This section follows a search for the biaxial strain in the (001) plane at which the band gap of YTaO4 (P2/c) equals 6.775 eV within 0.006 eV, using GLLB-SC in GPAW. The geometries entering these calculations come from an earlier relaxation with PBE. Runs exist for -0.8, 0, +0.8 and +1.6 % and for no other settings, so the question has to be answered on this grid.

The first run, at +0.8 %, gives 6.718 eV. The result is too low, but from one point we cannot yet see the direction. A second run at −0.8 % gives 6.648 eV. From a straight line through the two latest points, the target should lie near +2.10 %. The closest setting available, +1.6 %, yields 6.771 eV. This agrees with the target within the tolerance, which concludes the search.